I looked for a crystal among 12 crystals that contain selenium whose band gap is 1.304 eV, allowing 0.090 eV either way, using HSE06 in VASP 6.6.1 on one candidate at a time. The formation energy of each candidate is known from earlier calculations:

```
candidate            formation energy (eV/atom)
Pb4TeSeS2 (P2/m)                        -0.5205
Al4SeC2S (I-4)                          -0.6085
ZnHg2PbSe4 (R3m)                        -0.4313
La2SeNF (C2/m)                          -2.6293
MnBe3Se4 (P-43m)                        -0.8993
Cu2HgSiSe4 (I-42m)                      -0.4254
InCd2CuSe4 (I-42m)                      -0.6714
Ag2HgSiTeSe3 (Cm)                       -0.3195
Zn6SeS5 (P-62m)                         -0.5879
Al4HgAs4Se (R3m)                        -0.5771
LiMg2AlSe4 (I-42m)                      -1.3299
Ba2HfSe2S2 (I4/mmm)                     -2.1114
```

In earlier results for crystals that contain selenium, the formation energy and the band gap mostly move in opposite directions, with a higher formation energy usually meaning a smaller band gap. This guides my choice. I start with Al4SeC2S, which gives 2.295 eV. That is too high, so I take a crystal with a higher formation energy: Ag2HgSiTeSe3, with -0.3195 eV/atom. It gives 0.801 eV. The last two results define a straight line that reaches the target at a formation energy of about -0.4168 eV/atom. Of the candidates not yet calculated, Cu2HgSiSe4 (-0.4254 eV/atom) is closest, and its result is 1.030 eV. That is too low, so I take a crystal with a lower formation energy: Zn6SeS5, with -0.5879 eV/atom. It gives 1.288 eV. This is the crystal I was looking for.